### Which of the crystals that contain nitrogen has the wanted band gap

Among 8 crystals that contain nitrogen, we looked for one with a band gap of 2.42 eV, allowing 0.10 eV, and evaluated the candidates one by one with PBE+rVV10L in VASP. The geometries used here come from earlier relaxations with PBEsol.

The table gives the known mean atomic mass of every candidate.

| candidate | structure | mean atomic mass (u) |
|---|---|---|
| Sc3Si6N11 | P4bm | 22.9 |
| YSc2AlN4 | Cm | 32.7 |
| Zr3Si3N8 | R3 | 33.6 |
| TaNbN | P4/nmm | 96.0 |
| Sb4N3F3 | C2/m | 58.6 |
| WN | WC type | 98.9 |
| HfNbN2 | Pmmn | 74.9 |
| ZrHfN2 | P-6m2 | 74.4 |

In earlier results for crystals that contain nitrogen, the band gap was mostly smaller where the mean atomic mass was higher. The search uses this as a guide.

1. The search began with HfNbN2, with a result of 0.00 eV.
2. Since the result is too low, we chose Sc3Si6N11, whose mean atomic mass is lower at 22.9 u, and obtained 2.41 eV.

That is close enough to the target, 2.42 eV, and the search ends with this crystal after two runs.